Using r2SCAN+rVV10 in the unnamed code, I searched for the biaxial strain in the (001) plane at which the calculated effective electron mass of Th2BrN2Cl (P2_1/m) equals 0.730 mₑ to within 0.006 mₑ. Calculations can be carried out only at the following settings: -3, -1.5, 0, +1.5 and +3 %.

I started the search at 0 %, which gave 0.657 mₑ. With the result below the target and no direction yet known, I tried +3 % next, which gave 0.733 mₑ. The result agrees with the target within the tolerance, and the search was complete after two runs. If I interpolate between the runs, I obtain about +2.88 % as the setting giving exactly 0.730 mₑ.